The target is a band gap of 2.09 eV for AlB3N4 (Imm2), with a tolerance of 0.01 eV. The pressure is varied, and each setting is calculated with PBE+D3(BJ) in SIESTA 5.4.2. Only the values 0, 0.5, 1, 1.5 and 2 GPa can be sampled in the calculations.

We start at 0 GPa. The result is 2.33 eV. Run one used the outermost setting, and the value came out too high. The remaining settings are all on one side. The search moved to 0.5 GPa. This run gave 2.25 eV.

A linear estimate from the last two runs puts the target near 1.50 GPa. The closest setting is 1.5 GPa. It gives 2.11 eV. The last change helped but fell short. At 2 GPa, further along, the result is 2.05 eV. None of the available settings fits. The target of 2.09 eV lies between the results of the neighbouring settings 1.5 GPa and 2 GPa. Neither is close enough. The best is 1.5 GPa, which gives 2.11 eV. By a straight line, the target would be reached at about 1.67 GPa.